Which biaxial strain in the (001) plane gives AlRu (CsCl type) a volume per atom of 12.862 Å³, within 0.030 Å³, is determined here by calculations with PBEsol in VASP. Runs could be performed at -2.4, -1.2, 0, +1.2 and +2.4 % and at no other settings.

The first run, at +2.4 %, gives 13.534 Å³.

Here the value was too high, and stretching a crystal usually gives it more volume. The next setting chosen on that basis was 0 %, giving 13.181 Å³.

On a straight line through the two latest results, the target falls at about -2.2 %, and the run at -2.4 %, the nearest available setting, gives 12.860 Å³.

The result falls within the tolerance, which concluded the search.